Finding the pressure that gives IrO2 (rutile) a target Grüneisen parameter

For IrO2 (rutile), the pressure giving a Grüneisen parameter of 0.56 within 0.01 is sought through PET-OMAD-S calculations in UPET 0.3.1. Runs are available at 0, 3, 6, 9 and 12 GPa and at no intermediate values.

Starting from 0 GPa, the result is 0.76. An initial calculation at the limit of the range gave a value above the target. Only settings in one direction are therefore left, and 3 GPa follows with 0.68. Further along, at 6 GPa, the result is 0.62. Next comes 9 GPa, the setting closest to the linear estimate of about 9.0 GPa. It gives 0.59. Linear estimation from the last two points suggests about 12.0 GPa, so 12 GPa is run next, yielding 0.56. This lies within the tolerance of the target, so the search ends after five runs.

For reference, each run is given below in chronological order.

```
pressure (GPa)	Grüneisen parameter at 300 K
0	0.76
3	0.68
6	0.62
9	0.59
12	0.56
```